At which biaxial strain in the (001) plane does the volume per atom of Ca3In (Fm-3m) reach 31.23 Å³, within 0.04 Å³? This is answered here by calculations with PBEsol in VASP 6.6.1. For reference, the available settings are -2, -1, 0, +1 and +2 %, and no others.

We begin at +2 %, which gives 31.72 Å³. A value that is too high calls for a change of setting, and stretching a crystal usually gives it more volume. The next choice is +1 %, with a result of 31.46 Å³. The last two points define a straight line that meets the target at about +0.1 %. At 0 %, the closest available setting, the value is 31.23 Å³. The value is now close enough to 31.23 Å³, and the search ends after three runs.